Screening of crystals that contain indium for a target bulk modulus

Which of 12 crystals that contain indium has a bulk modulus of 44.29 GPa, within 5.00 GPa? Candidates were calculated one at a time using PET-OMat-S in UPET 0.3.1. Previously calculated volumes per atom of the candidates are listed below.

```json
[
  {"candidate": "Sc2Al3InN6 (Cm)", "volume per atom (Å³)": 10.340},
  {"candidate": "ScGa2In3N6 (Cm)", "volume per atom (Å³)": 14.349},
  {"candidate": "Sc2InN3 (Immm)", "volume per atom (Å³)": 12.028},
  {"candidate": "ZrMnInAu (P4mm)", "volume per atom (Å³)": 19.317},
  {"candidate": "Al3In2AsP4 (Imm2)", "volume per atom (Å³)": 23.369},
  {"candidate": "Y2Sc2InN5 (Cm)", "volume per atom (Å³)": 13.173},
  {"candidate": "InAlSb2 (P-4m2)", "volume per atom (Å³)": 33.205},
  {"candidate": "NaInS2 (R-3m)", "volume per atom (Å³)": 21.611},
  {"candidate": "AlInAsP (P3m1)", "volume per atom (Å³)": 24.923},
  {"candidate": "YAlIn2N4 (Cm)", "volume per atom (Å³)": 15.144},
  {"candidate": "LiIn2AgTe4 (I-4)", "volume per atom (Å³)": 34.553},
  {"candidate": "ScGaInBN4 (P2/m)", "volume per atom (Å³)": 13.437}
]
```

The choice was guided by earlier results for crystals that contain indium, among which a larger volume per atom mostly went with a lower bulk modulus.

The initial candidate, LiIn2AgTe4, yielded a bulk modulus of 27.05 GPa. With the result too low, the search moved to a smaller volume per atom: InAlSb2 (33.205 Å³), which gave 42.97 GPa. The requirement was met, and no further crystals were examined.